### Biaxial strain in the (0001) plane needed for the target in-plane stress of Ir (hcp)

Using LAK in VASP 6.6.1, we search for the biaxial strain in the (0001) plane at which the in-plane stress of Ir (hcp) equals −11.843 GPa within 1.000 GPa. At present, runs can be done only at -2, -1, +1 and +2 %.

Run 1 at −1 % gives −5.732 GPa. It is known that more stretching needs more tensile stress. With the value too high, the next setting is −2 %, and it gives −12.067 GPa. −12.067 GPa at −2 % meets the target of −11.843 GPa. Total: two runs.